At which biaxial strain in the (0001) plane does the volume per atom of NiRu (R-3m) come to 12.028 Å³, within 0.030 Å³? We answer this with LDA calculations in VASP. Calculations are available only at -1.6, -0.8, 0, +0.8 and +1.6 %.

A first run at 0 % returns 11.782 Å³.

The value so far is too low. Since stretching a crystal usually gives it more volume, the next run used +0.8 %, which gave 11.912 Å³.

The linear estimate from the last two runs places the target near +1.51 %. We run at +1.6 %, the closest available setting, and obtain 12.040 Å³.

The result meets the target of 12.028 Å³ within the tolerance, ending the search after three runs.